**Selection among crystals that contain tantalum by formation energy**

The search covers 10 crystals that contain tantalum. Its aim is a formation energy of −0.56 eV/atom, within 0.02 eV/atom. Each step is one calculation with PBE in SIESTA.

Each candidate has a volume per atom from earlier calculations. These values are collected in the table.

| candidate | volume per atom (Å³) |
|---|---|
| TaMoCN (P3m1) | 10.848 |
| TaMo (P4/nmm) | 16.952 |
| Ta2NbMoP4 (Pm) | 15.919 |
| TaNbWP3 (Amm2) | 15.555 |
| HfTa3Al2C2 (P3m1) | 14.974 |
| TaSbSe4 (Cmmm) | 27.800 |
| Ti2TaRuSi4 (Pmmm) | 14.752 |
| TaNb3P4 (Cmmm) | 16.389 |
| TaVN2 (Imm2) | 9.922 |
| TiTaRe2 (P4mm) | 15.888 |

For crystals that contain tantalum, the volume per atom and the formation energy tend to rise together. A larger volume per atom usually means a higher formation energy. The search uses this pattern.

First, TaMo is calculated. It gives −0.13 eV/atom. The target is lower. Hence TaMoCN is tried, whose volume per atom is smaller at 10.848 Å³. Its value is −0.56 eV/atom. This crystal meets the target of −0.56 eV/atom. The search ends here.